We seek the strain along [001] under uniaxial stress at which GaAlN2 (P-4m2) has a density of 4.76 g/cm³, within 0.01 g/cm³. The answer comes from PET-MAD-S 1.6+D3(BJ) calculations in UPET. We can compute results at -3, -1.5, 0, +1.5 and +3 %, and at no other setting.

The first run, at -1.5 %, gives 4.81 g/cm³.

The value so far is too high. It is known that stretching a crystal usually lowers its density. The next run therefore used 0 % and gave 4.79 g/cm³.

This moved toward the target, but not far enough. We go further, to +1.5 %. The result is 4.77 g/cm³.

This is close enough to the target of 4.76 g/cm³. The search stops here.